Finding a target energy above the bulk among sheets that contain sulfur

Using r2SCAN+D3(BJ) in GPAW 26.7.0, I compute the energy above the bulk of one candidate after another among 13 sheets that contain sulfur until one is at 0.332 J/m² to within 0.010 J/m².

I collected the layer spacing of the candidates from earlier calculations:

| candidate | form | layer spacing (Å) |
|---|---|---|
| PdPtTeS | 3 layers | 6.32 |
| Ga4SeS3 | 3 layers | 7.85 |
| SnTeS | 3 layers | 6.30 |
| MoS2 | 2 layers | 6.17 |
| GeSeS | 3 layers | 6.02 |
| PtSnS4 | 2 layers | 5.70 |
| SnS2 | 3 layers | 5.98 |
| GaS | 3 layers | 7.77 |
| VS2 | 4 layers | 5.79 |
| SnSeS | 3 layers | 6.10 |
| ZnPS3 | 2 layers | 6.46 |
| Ga2SeS | 3 layers | 7.90 |
| Ga2In2Se3S | 2 layers | 8.22 |

Among sheets that contain sulfur, a larger layer spacing has mostly gone with a lower energy above the bulk in earlier results, so I let that guide the choice.

I started with SnS2 and got 0.291 J/m².

Below target. Next candidate: PtSnS4, layer spacing 5.70 Å, which is smaller. It gives 0.331 J/m².

This is within tolerance, so the search ends here after two runs.